## Finding the biaxial strain in the (0001) plane that gives In4SbP2N (R3m) its target volume per atom

At which biaxial strain in the (0001) plane does the volume per atom of In4SbP2N (R3m) hit 24.64 Å³, within 0.03 Å³? We find out by running PBEsol calculations in VASP. For this study, runs are limited to -0.5, 0, +0.5 and +1 %, with nothing in between.

The first run, at +1 %, gives 25.07 Å³. So far the result is too high. We know that stretching a crystal usually gives it more volume, so that points to 0 % as the next setting. It gives 24.74 Å³.

The straight line through the two most recent runs hits the target around -0.30 %. At -0.5 %, the nearest available setting, we get 24.58 Å³. No setting hits the target. The target of 24.64 Å³ falls between the results for -0.5 % and 0 %, but neither lands within the tolerance. The closest is -0.5 %, at 24.58 Å³. A straight line between the two puts the target at roughly -0.31 %.